## Search among crystals that contain hafnium for a target shear modulus

The task is to find, among 8 crystals that contain hafnium, one with a shear modulus of 52.84 GPa within 2.00 GPa. The shear modulus is calculated with PET-OMat-S in UPET 0.3.1, candidate by candidate.

The table lists the mean nearest-neighbour distance of each candidate as obtained in earlier calculations.

| candidate | structure | mean nearest-neighbour distance (Å) |
|---|---|---|
| HfTi5Cr2N8 | I4/mmm | 2.068 |
| DyZrHf2 | Pmm2 | 3.196 |
| Hf2CrCN2 | P3m1 | 2.173 |
| ZrHfCo4Si4 | C2/m | 2.365 |
| HfTiNbVN4 | P2/m | 2.177 |
| HfNbSi4 | F222 | 2.593 |
| HfTiNb2Ge8 | C222 | 2.663 |
| HfTiC2 | C2/m | 2.218 |

Earlier results for crystals that contain hafnium show that those with a larger mean nearest-neighbour distance mostly have a lower shear modulus. This guides the choice. HfTiNbVN4 comes first and gives 134.41 GPa. Above target. The next candidate, DyZrHf2, has a larger mean nearest-neighbour distance of 3.196 Å and gives 52.68 GPa. This crystal fits the target within tolerance, so the search stops here.